To find the crystal among 16 films with (110) faces that contain niobium whose density of states near the Fermi level is 1.37 states/eV per atom, within 0.04 states/eV per atom, the candidates were calculated one by one with Quantum ESPRESSO at the PBE level. The following table summarises the mean nearest-neighbour distance of each candidate as known from earlier calculations.

| candidate | crystal structure | film | mean nearest-neighbour distance (Å) |
|---|---|---|---|
| TaNbRu2(110) | P4/mmm | 6.5 Å | 2.665 |
| NbMnN(110) | I4_1md | 7.4 Å | 1.951 |
| NbW6(110) | C2/m | 8.8 Å | 2.645 |
| Nb2W3(110) | – | 11 Å, Nb at the surface | 2.753 |
| Nb(110) | – | 9 Å, Nb at the surface | 2.766 |
| TiNbRu2(110) | – | 9 Å, Nb at the surface | 2.616 |
| NbW2Si6(110) | C2/m | 8.6 Å | 2.526 |
| TiTaNbC3(110) | I4mm | 6.7 Å | 2.138 |
| TaNbV3(110) | – | 8 Å, Nb at the surface | 2.527 |
| Ti3NbN4(110) | P4/mmm | 10.8 Å | 2.081 |
| TiNbCN(110) | P4/mmm | 8.8 Å | 2.091 |
| TaNb(110) | – | 9 Å, Ta at the surface | 2.782 |
| Nb6C5(110) | C2/m | 4.5 Å | 2.075 |
| NbAlRu2(110) | P4/mmm | 4.4 Å | 2.578 |
| Nb2SiC(110) | P4/mmm | 9.7 Å | 2.286 |
| Ti2Nb5(110) | C2/m | 4.5 Å | 2.619 |

Since earlier results for films with (110) faces that contain niobium show that a larger mean nearest-neighbour distance generally comes with a higher density of states near the Fermi level, this was used as a guide in the search. Starting with NbMnN(110), the density of states near the Fermi level comes out as 0.69 states/eV per atom. This is too low, so the next candidate should have a larger mean nearest-neighbour distance: NbW2Si6(110), with a mean nearest-neighbour distance of 2.526 Å, which gives 0.44 states/eV per atom. The value for NbW2Si6(110) moved away from the target instead of toward it, so the mean nearest-neighbour distance is not the whole story, and further candidates were tried. Because the last result is too low, TaNb(110) was taken next, as its mean nearest-neighbour distance of 2.782 Å is larger, and the calculation gives 1.51 states/eV per atom. From a linear estimate based on the last two results, the target lies at a mean nearest-neighbour distance of about 2.749 Å. I therefore chose Nb2W3(110), the nearest remaining candidate with 2.753 Å, which gives 0.67 states/eV per atom. The value is below the target, so the search moves to a candidate with a larger mean nearest-neighbour distance. This is Nb(110), whose mean nearest-neighbour distance is 2.766 Å, and it gives 1.35 states/eV per atom. As this falls within the allowed deviation from 1.37 states/eV per atom, this crystal is the one that was sought, and the search stopped here.